This search looks through 12 crystals that contain nitrogen for a density of 3.53 g/cm³, within 0.20 g/cm³. I ran PET-OMAD-S calculations in UPET for one candidate after another.

The candidates and their known mean atomic mass are as follows.

| candidate | structure | mean atomic mass (u) |
|---|---|---|
| Ti2VCN2 | I4/mmm | 31 |
| B8PN7 | P3m1 | 13 |
| Al2Ga2P3N | Pm | 38 |
| ScGa2N3 | P3m1 | 38 |
| YAlIn2N4 | I-4m2 | 50 |
| MgGeC2N4 | C2/m | 22 |
| In4As2PN | Pm | 82 |
| In4As3N | Pm-3m | 87 |
| NbMo3N4 | P-3m1 | 55 |
| AlBAsN | R3m | 32 |
| Ge3Sn3N8 | P-6 | 49 |
| Mg4TiN4 | P-43m | 22 |

Earlier results for crystals that contain nitrogen show that those with a higher mean atomic mass mostly have a higher density. I use this to guide the choice. Starting candidate: Ti2VCN2, result 5.64 g/cm³. Since the value exceeds the target, I took B8PN7, whose mean atomic mass is lower at 13 u. The result was 3.39 g/cm³. This is the crystal the search was meant to find, and no further candidates need checking.